BN (wurtzite): the thickness of a film with (11-20) faces that gives a minimum direct gap of 4.15 eV within 0.02 eV is sought. Each run uses PBEsol in VASP. The available settings are 5.1, 6.4, 7.6 and 8.9 Å, and no others can be run.

At 6.4 Å the result is 3.95 eV. The value is below target. To find the direction, a second run at 5.1 Å gives 3.84 eV. Wrong direction. Switching to 8.9 Å gives 4.19 eV. The results at 6.4 Å and 8.9 Å lie on either side of the target. 7.6 Å gives 4.15 eV. Close enough to the target of 4.15 eV. Search finished.